# Search for a target band gap among crystals of four elements

The target was a band gap of 0.541 eV, within 0.090 eV, and the candidates were 10 crystals of four elements. I calculated them one at a time with SCAN in GPAW 26.7.0. All structures had been relaxed with PBEsol first, and the calculations here were done on those. For every candidate the mean atomic mass was already available, as listed below.

| candidate | mean atomic mass (u) |
|---|---|
| Ga4SbAs2P (Cm) | 72.68 |
| BaZr2PbO6 (Pmm2) | 62.30 |
| Al2Ga4SbAs5 (P3m1) | 69.10 |
| Zn4TeSeS2 (P3m1) | 66.53 |
| MgCdSn2O6 (R3) | 47.01 |
| YZnAgP2 (P3m1) | 64.82 |
| Cs2YAgCl6 (P4/mmm) | 67.53 |
| ScAlGa2P4 (I2_12_12_1) | 41.91 |
| LuZnAgP2 (P3m1) | 82.03 |
| Sr2TiSnO6 (P4/mmm) | 43.78 |

For crystals of four elements, a higher mean atomic mass had mostly gone with a smaller band gap in earlier results. I chose candidates with that in mind.

The search began with Sr2TiSnO6, for which I got 2.406 eV. The result was above the target, so the next candidate needed a higher mean atomic mass. I chose YZnAgP2 (64.82 u), which gave 0.569 eV. The result was within the tolerance, so the search among the crystals ended here after two runs.